# Matching a target refractive index within a set of crystals that contain tin

Among 10 crystals that contain tin, we look for one with a refractive index of 2.09 within 0.03, calculating the refractive index with LDA in VASP for one candidate at a time. Previous calculations already determine the band gap for every candidate, which the table summarises.

| candidate | structure | band gap (eV) |
|---|---|---|
| Hf4TiSi2SnO16 | P-4m2 | 3.758 |
| SnO2 | P3_221 | 1.410 |
| Ba2TiSnO6 | Fm-3m | 3.077 |
| SnSiO3 | Amm2 | 0.849 |
| BaSn2PbO6 | P4/mmm | 1.352 |
| K2SnBiAsS6 | P3 | 1.294 |
| ZrTiSn2O6 | P4mm | 0.835 |
| SnSiO4 | I-4m2 | 2.125 |
| SnSiO4 | Pc | 2.673 |
| SiGeSnN4 | P2_1/m | 1.884 |

Earlier results establish a rule that holds for crystals that contain tin: as the band gap rises, the refractive index mostly falls. This rule steers the search.

The first candidate is K2SnBiAsS6, and its refractive index comes out as 2.68.

To bring the result down, we take a crystal with a larger band gap, namely Ba2TiSnO6 at 3.077 eV. Its result is 2.30.

We continue with Hf4TiSi2SnO16, whose band gap is larger at 3.758 eV, because the last result is too high. This yields 2.10.

This crystal is the one the search looks for, so it ends here.